Our target is a minimum direct gap of 3.55 eV, within 0.10 eV, among 11 crystals of space group Immm. The minimum direct gap is calculated one crystal at a time with PBE in GPAW. Each candidate's mean atomic mass is known in advance, and the table lists it.

\begin{tabular}{lr}
\hline
candidate & mean atomic mass (u) \\
\hline
HfSi3O8 & 32.6 \\
Zr2TiO6 & 36.3 \\
Pb3Se2S & 135.3 \\
Cu3BrCl2 & 56.9 \\
LiC & 9.5 \\
Sc2AlN3 & 26.5 \\
Sr2NiTeO6 & 45.8 \\
CsO & 74.5 \\
SiGeSn2O8 & 38.8 \\
SiSn3O8 & 42.7 \\
TiSi2SnO8 & 29.2 \\
\hline
\end{tabular}

For crystals of space group Immm, earlier results suggest a simple rule: a higher mean atomic mass mostly means a smaller minimum direct gap. We follow it here.

Starting with Pb3Se2S, we get 0.38 eV. Below the target, so we choose HfSi3O8, whose mean atomic mass of 32.6 u is lower, and obtain 3.57 eV. That matches 3.55 eV within the tolerance, so this crystal is our answer.